I looked for the pressure that brings the Drude plasma energy of CaSi (Cmcm) to 3.111 eV, within 0.006 eV, using PBEsol in the unnamed code and trying one setting after another. Runs are possible only at 0, 2, 4, 6 and 8 GPa, so that is the set of settings to choose from.

My starting point was 8 GPa, and the result there was 3.150 eV.

Since the starting run sat at the extreme end of the range and its result was already too high, the search could only move the other way. I tried 6 GPa next and got 3.123 eV.

The value moved toward the target without reaching it, so the next run was at 4 GPa, further in the same direction, and came out at 3.095 eV.

The search ended without a match. The target of 3.111 eV lies between the results for the neighbouring settings 4 GPa and 6 GPa, but neither comes within the tolerance. 6 GPa is the closer one, giving 3.123 eV. Interpolating linearly between the two, the target would be reached at about 5.1 GPa.